I want to find which of the 9 crystals with the wurtzite structure reaches a minimum direct gap of 2.3 eV, within 0.2 eV. To answer this I calculate one candidate at a time with G0W0@LDA in ABINIT 10.8.3. All structures used here had already been relaxed with r2SCAN.

The mean atomic mass is already known for every candidate and is listed below.

```json
[
  {"candidate": "SiGe", "mean atomic mass (u)": 50},
  {"candidate": "InP", "mean atomic mass (u)": 73},
  {"candidate": "ZnS", "mean atomic mass (u)": 49},
  {"candidate": "AlAs", "mean atomic mass (u)": 51},
  {"candidate": "AlP", "mean atomic mass (u)": 29},
  {"candidate": "SiC", "mean atomic mass (u)": 20},
  {"candidate": "MgO", "mean atomic mass (u)": 20},
  {"candidate": "AlN", "mean atomic mass (u)": 20},
  {"candidate": "GaAs", "mean atomic mass (u)": 72}
]
```

Earlier results for crystals with the wurtzite structure show that those with a higher mean atomic mass mostly have a smaller minimum direct gap. This relation guides the choice among the candidates.

1. The first candidate is AlP, with a minimum direct gap of 3.2 eV.
2. The value lies above the target, which points to a higher mean atomic mass. The next candidate is ZnS, with 49 u, and it yields 3.4 eV.
3. This is against the rule of thumb: ZnS lies further from the target than before. Other factors besides mean atomic mass play a part, so I keep searching. Since the result is above the target, I picked a crystal with a higher mean atomic mass: AlAs, at 51 u. It gives 2.3 eV.

That matches the target of 2.3 eV, and the search ends after three runs.